Adjusting uniaxial strain along z to reach a target volume per atom for SrTiO3 (cubic perovskite)

This section determines the uniaxial strain along z for which the volume per atom of SrTiO3 (cubic perovskite) is 11.39 Å³ within 0.02 Å³. All runs use LDA in the unnamed plane-wave code. Runs are available at -3, -2.4, -1.8, -1.2, -0.6 and 0 % and at no intermediate or further settings.

The run at -3 % is the first and gives 11.11 Å³. So far the result is too low. From physics, stretching a crystal usually gives it more volume. Accordingly, -1.8 % was run next, and it gave 11.24 Å³.

A linear estimate based on the last two runs gives -0.42 %. This is rounded to the nearest available setting, -0.6 %, which gives 11.38 Å³. This is sufficiently close to the target of 11.39 Å³, so the search ends after three runs.